Selecting from crystals that contain tin by maximum zone-centre phonon frequency without LO shift

Problem: which of 12 crystals that contain tin has a maximum zone-centre phonon frequency without LO shift of 329.39 cm⁻¹, within 30.00 cm⁻¹? We calculate the maximum zone-centre phonon frequency without LO shift one candidate at a time, with r2SCAN in the unnamed code. We already have the mean atomic mass for each crystal. It is shown in the table.

```
candidate,structure,mean atomic mass (u)
SiSn,P3m1,73
SiSn,Cm,73
AuPd2Sn,P4/mmm,132
SnPbO3,cubic perovskite,75
ZrSnTe,P4/nmm,113
SnC,P6_3mc,65
CuPd3Sn4,P-3m1,107
ZrPtSn,half-Heusler,135
SnC,wurtzite,65
ZnCu2SnSe3S,Cm,73
Ge3Sn3N8,R-3m,49
Al2Ga2SnO8,C2/m,34
```

Earlier results for crystals that contain tin show a trend. Those with a higher mean atomic mass mostly have a lower maximum zone-centre phonon frequency without LO shift. We use this to guide the choice.

The search begins with ZrPtSn, which gives 191.14 cm⁻¹.

We are below the target. We therefore move to a lower mean atomic mass. The candidate CuPd3Sn4 has 107 u and gives 205.10 cm⁻¹.

That value is too low. A lower mean atomic mass should help, so we try SiSn (P3m1) (73 u). The result is 351.01 cm⁻¹.

This is within the tolerance. So this crystal is the one we were looking for.